For 13 films that contain gallium, the question is which one has a surface energy of 0.799 J/m² within 0.040 J/m². Runs use PET-MAD-S 1.6+D3(BJ) with UPET 0.3.1, one crystal at a time. The table lists the mean nearest-neighbour distance of every candidate, taken from earlier calculations.

\begin{tabular}{lrrr}
\hline
candidate & crystal structure & film & mean nearest-neighbour distance (Å) \\
\hline
GaInAsP(11-20) & P3m1 & 4.1 Å & 2.377 \\
AlGaO3(0001) & R-3 & 8.8 Å & 1.846 \\
GaIn4As5(100) & Imm2 & 8.6 Å & 2.547 \\
AlGa3Bi2As2(010) & Cm & 10.8 Å & 2.516 \\
GaCuS2(110) & I-42d & 3.8 Å & 2.209 \\
Al2GaInO6(10-10) & P-3m1 & 8.2 Å & 1.874 \\
AlGa3P2N2(010) & Cm & 3.5 Å & 1.949 \\
GaIn5P6(10-10) & P31m & 6.2 Å & 2.464 \\
Ga2S3(11-20) & R-3c & 6.2 Å & 2.288 \\
Al2GaIn2Sb5(100) & Imm2 & 4.5 Å & 2.655 \\
GaInSbAs(11-20) & R3m & 8.8 Å & 2.529 \\
GaInN2(11-20) & P3m1 & 6.7 Å & 1.938 \\
Al2Ga2InAs5(11-20) & R3m & 4.1 Å & 2.420 \\
\hline
\end{tabular}

In earlier results for films that contain gallium, those whose mean nearest-neighbour distance is larger mostly have a lower surface energy. The selection follows this rule, restricted to films that contain gallium.

Ga2S3(11-20) comes first and gives 0.516 J/m².

Below target, so a smaller mean nearest-neighbour distance is needed. AlGa3P2N2(010), at 1.949 Å, gives 0.814 J/m².

This crystal is the one that was looked for. No further candidates are checked.